In this example we wanted to know at which biaxial strain in the (0001) plane the density of Zr3CN (R3c) reached 6.421 g/cm³, within 0.020 g/cm³. We answered this with PET-OMat-S calculations in UPET 0.3.1. We restricted ourselves to 0, +1.2, +2.4 and +3.6 %, because no calculations could be carried out at any other setting.

We began with a run at 0 %, which gave 6.644 g/cm³. We were too high at this stage. Since stretching a crystal usually lowers its density, we moved to +2.4 %, on the side that should correct this. That run gave 6.425 g/cm³. That result fell within the tolerance of the target, and we ended the search after two runs.